The surface energy of WN (WC type) is to be brought to 2.25 J/m², within 0.01 J/m², by adjusting the thickness of a film with (11-20) faces. Each setting is calculated with MACE-MPA-0 using MACE 0.3.16. Calculations are available only at the following settings: 5.7, 7.1, 8.5 and 10 Å.

A first calculation at 8.5 Å gives 2.22 J/m². This is too low, and one run does not show which way to move, so a second run is made at 10 Å. It gives 2.25 J/m². As this falls within the tolerance, the search is complete.